Which of 13 crystals that contain zinc has a band gap of 2.331 eV, within 0.090 eV? We calculate the band gap one candidate at a time with HSE06@PBE in GPAW. Prior to these calculations, each structure was relaxed using LDA. Known values of mean atomic mass for all candidates:

```
candidate	mean atomic mass (u)
Zn5Cd3S8 (Pm)	57.54
CdZnS2 (P-4m2)	60.48
ZnAlBS4 (I-4)	33.06
NaLiZn3Te4 (F-43m)	81.83
MgZn5S6 (P3m1)	45.30
Zn5Cd2HgS8 (Pm)	63.05
ZnSiN2 (R3m)	30.37
Zn2Cd4Te4SeS (C2)	100.15
MgZnCdHgTe4 (I-4)	114.14
MgZnCd2Te4 (I-4)	103.11
Zn4TeSe2S (Amm2)	72.39
Mg4ZnCdO6 (P2/m)	30.92
ZnSnO3 (C2/m)	46.42
```

The choice is guided by earlier results for crystals that contain zinc: where the mean atomic mass is higher, the band gap is mostly smaller.

We start with NaLiZn3Te4, which gives 2.145 eV. Below target, so we choose a lower mean atomic mass. Zn4TeSe2S (72.39 u) gives 1.675 eV. The result of Zn4TeSe2S moved away from the target, against the rule of thumb, so mean atomic mass is not all that counts. The search continues. With the result too low, we turn to Zn5Cd3S8, which has a lower mean atomic mass (57.54 u). Result: 2.801 eV. A straight line through the last two results puts the target at a mean atomic mass of about 63.74 u. Of the candidates left, Zn5Cd2HgS8 comes nearest with 63.05 u, and it gives 2.381 eV. That matches the target of 2.331 eV, and the search among crystals stops here.